**Target volume per atom of Cu3HgC (Pm-3m): determination of the required biaxial strain in the (001) plane**

For Cu3HgC (Pm-3m), the biaxial strain in the (001) plane giving a volume per atom of 12.782 Å³ within 0.040 Å³ is located with PBE calculations in the unnamed code. The settings available for runs are limited to -2.4, -1.2, 0, +1.2 and +2.4 %.

At 0 %, a value of 12.884 Å³ is obtained. It is known that stretching a crystal usually gives it more volume. With the current value too high, −1.2 % was therefore chosen next, and 12.706 Å³ was obtained. The search ends without a match. The results for −1.2 % and 0 %, which are adjacent settings, bracket 12.782 Å³, yet both fall outside the tolerance. −1.2 % comes closest, at 12.706 Å³. Linear interpolation places the target at roughly −0.7 %.